We search 13 crystals that contain aluminium for a mean nearest-neighbour distance of 2.8148 Å, allowing a tolerance of 0.0300 Å. Each candidate is treated individually with VASP 6.6.1 at the r2SCAN level. The following table gives the known mean atomic mass for all candidates.

| candidate | structure | mean atomic mass (u) |
|---|---|---|
| AlAg4 | R-3m | 91.7 |
| Al5InAs6 | Pmm2 | 58.3 |
| HfAl2Ru | F-43m | 83.4 |
| Al7Cu2Ru5 | P4/mmm | 58.7 |
| Al2Ga3As2P3 | Imm2 | 50.6 |
| NaAlSeS | R3m | 40.3 |
| Y3Sc2Al3N8 | Cm | 34.4 |
| Al7Ga | Fm-3m | 32.3 |
| AlRuMo2 | Heusler | 80.0 |
| LuYAl2O6 | P4/mmm | 41.4 |
| Al2GaIn5Sb2As6 | Pm | 86.9 |
| AlGaAsN | R3m | 46.4 |
| Al3Ga2InSb6 | P1 | 88.8 |

As earlier results for crystals that contain aluminium show, candidates whose mean atomic mass is higher usually have a mean nearest-neighbour distance that is larger as well. The search is steered by this trend. We begin with AlRuMo2, for which the mean nearest-neighbour distance comes out as 2.6840 Å. With the result too low, Al3Ga2InSb6 is selected for its higher mean atomic mass (88.8 u). Its calculated value is 2.6742 Å. Contrary to the rule of thumb, Al3Ga2InSb6 moved the result away from the target. Evidently the mean atomic mass does not account for everything, and the search goes on. With the result too low, AlAg4 is selected for its higher mean atomic mass (91.7 u). Its calculated value is 2.8220 Å. Accordingly, this is the crystal in question, and the search ends here.